## Control of density of states near the Fermi level in Ta2NbN3 (Amm2) by thickness of a film with (010) faces

We determine, with PBE calculations in CP2K 2026.2, the thickness of a film with (010) faces that brings the density of states near the Fermi level of Ta2NbN3 (Amm2) to 0.561 states/eV per atom within 0.010 states/eV per atom. Before these calculations, all structures had been relaxed with PBEsol. Calculations are available only at 4.4, 5.9, 7.3 and 8.8 Å.

The first run, at 4.4 Å, gives 0.952 states/eV per atom. With the extreme setting already giving too high a value, only settings in one direction are left to test. Next is 7.3 Å, with a result of 0.528 states/eV per atom. Since the results at 4.4 Å and 7.3 Å bracket the target, a run at 5.9 Å follows. It gives 0.561 states/eV per atom. The target value 0.561 states/eV per atom is reached within the tolerance, which ends the search.